TaMo (Cmmm): determination of the biaxial strain in the (100) plane that yields a specified Fermi velocity

The aim is to find the biaxial strain in the (100) plane at which the Fermi velocity of TaMo (Cmmm) reaches 6.386 ×10⁵ m/s, within 0.010 ×10⁵ m/s. This is determined by calculations with PBE+SOC in GPAW 26.7.0. The crystal structures used here had previously been relaxed with PBE. Runs can be carried out at 0, +0.75, +1.5 and +2.25 % and at no other settings.

The first run, at 0 %, gave 6.450 ×10⁵ m/s.

A value that was too high was obtained with the first run, which used an extreme setting. Settings on one side only are left to be tried. +1.5 % was run next and yielded 6.288 ×10⁵ m/s.

From a straight line through the last two points, the target is expected at approximately +0.59 %, so the nearest available setting, +0.75 %, was used next, giving 6.383 ×10⁵ m/s.

With this result inside the tolerance, the search was concluded after three runs.